I want to find, among 16 crystals that contain tellurium, one with a density of 3.21 g/cm³, within 0.20 g/cm³. I compute the candidates one after another with BEEF-vdW in VASP 6.6.1. The candidates and their known mean atomic masses:

| candidate | mean atomic mass (u) |
|---|---|
| Mg2Sc2Te2S3 (P-3m1) | 54 |
| Zn2TeSe (I-42d) | 84 |
| AlAgSnTe4 (I-4) | 109 |
| Mg2Al2Te2S3 (P-3m1) | 50 |
| MoTe2 (P6_3/mmc) | 117 |
| Zn2Cd2Te3Se (P3m1) | 102 |
| Ag4TeSe5 (I4/m) | 95 |
| MgSnPbTe3 (P3m1) | 122 |
| Ga2CuAgTe2Se2 (C2) | 91 |
| Mg2TeSe (I-42d) | 64 |
| Cd2Pb2Te3Se (P3m1) | 138 |
| InTe (I4/mcm) | 121 |
| Cu4SiGeTe6 (Cm) | 93 |
| ZnCu2GeTe4 (I-4) | 97 |
| Cu2HgSnTe4 (Ama2) | 120 |
| Zr6TeSe5 (P-62m) | 89 |

Guide for the search: among crystals that contain tellurium, earlier results show that a higher mean atomic mass mostly comes with a higher density. I begin with AlAgSnTe4 and obtain a density of 5.11 g/cm³. The value is above the target. I move to Mg2TeSe, whose mean atomic mass is lower (64 u), and obtain 3.44 g/cm³. The linear estimate points to a mean atomic mass of about 58 u. I take Mg2Sc2Te2S3, whose mean atomic mass of 54 u is nearest among the remaining ones, and get 3.31 g/cm³. This crystal is the one I was looking for, so the search ends here.